### Search over the biaxial strain in the (010) plane for a specified density in Si2GeSn3N8 (Imm2)

Target: a density of 6.532 g/cm³ for Si2GeSn3N8 (Imm2), within 0.010 g/cm³. The setting varied is biaxial strain in the (010) plane, and each run is carried out with PET-OMAD-S in UPET 0.3.1. No intermediate settings are available, as runs are limited to -2.4, -1.6, -0.8 and 0 %.

At -2.4 %, the initial run yields 6.674 g/cm³.

Because stretching a crystal usually lowers its density and the current value is too high, the workflow selects -0.8 % as the next setting. It returns 6.529 g/cm³.

With this value inside the tolerance, the workflow finishes.

For reference, interpolating between runs places exactly 6.532 g/cm³ at around -0.833 %.